The question is which of 11 crystals that contain vanadium reaches a formation energy of -0.20 eV/atom, to within 0.04 eV/atom. Each candidate is calculated in turn using SevenNet-0 in SevenNet 0.13.0. For each candidate, the mean nearest-neighbour distance was already available from earlier calculations:

| candidate | structure | mean nearest-neighbour distance (Å) |
|---|---|---|
| VMnBi2 | P-3m1 | 2.860 |
| Na2V3Cl8 | R-3m | 2.555 |
| TiVWN3 | P3m1 | 2.098 |
| V3Sb7 | Im-3m | 2.829 |
| V5W3Ge | Fmm2 | 2.545 |
| VFe2Sn | Heusler | 2.589 |
| HfVCN | I-4m2 | 2.141 |
| Ti6TaVC4 | Cm | 2.089 |
| V3Cr3Si2 | R32 | 2.368 |
| VMo7 | P4/mmm | 2.720 |
| V2W3C5 | P-6m2 | 2.158 |

For crystals that contain vanadium, earlier results show that a larger mean nearest-neighbour distance mostly goes with a higher formation energy, and the choice of candidates followed this trend.

Starting with VFe2Sn, the calculated formation energy is -0.06 eV/atom. Too high, so a crystal with a smaller mean nearest-neighbour distance is tried: V5W3Ge, at 2.545 Å, which gives -0.17 eV/atom. This crystal is therefore the one the search was looking for.